Finding the pressure that gives MoTe4Br (P-1) a target volume per atom

The question is at which pressure the volume per atom of MoTe4Br (P-1) reaches 29.57 Å³, within 0.20 Å³. I approached it with r2SCAN+D3(BJ) calculations in GPAW 26.7.0. Calculations can only be run at the following settings: 0, 1, 2 and 4 GPa.

At 0 GPa, the calculation gives 30.25 Å³.

At this point the result is too high. It is known that pressure lowers the volume per atom, so the search moves to 1 GPa. This gives 29.07 Å³. The search ends without a suitable setting. The target of 29.57 Å³ lies between the results for 0 GPa and 1 GPa, which are neighbouring settings, but neither result falls within the tolerance. The closer of the two is 1 GPa, with 29.07 Å³. A linear interpolation between the two results reaches the target at roughly 0.6 GPa.